The goal is to find the pressure at which the band gap of AlP (zinc blende) comes to 2.242 eV, give or take 0.004 eV. The tool for this is G0W0@PBEsol, run in VASP 6.6.1. These calculations start from structures relaxed with PBEsol. The calculations could be run only at 0, 1.5, 3 and 4.5 GPa.

We start at 0 GPa. The result is 2.270 eV.
Starting at one end of the range gave a value above the target. The search can now only go in one direction. It continues with 1.5 GPa. The result there is 2.244 eV.
That counts as a match for 2.242 eV. The search stops after two runs.